The aim is the number of layers giving In2SeS (P3m1) a minimum direct gap of 1.191 eV, within 0.050 eV, found by PBE+D3(BJ) calculations in VASP. The computed data cover only the settings 1, 2, 3 and 4 layers.

Run one, at 3 layers, gives 0.938 eV.
This is too low, and the direction is not yet known, so a second run is made at 1 layer, giving 1.810 eV.
Since the target falls between the runs at 1 layer and 3 layers, the next run, at 2 layers, gives 1.219 eV.
The target of 1.191 eV is thus met within the tolerance.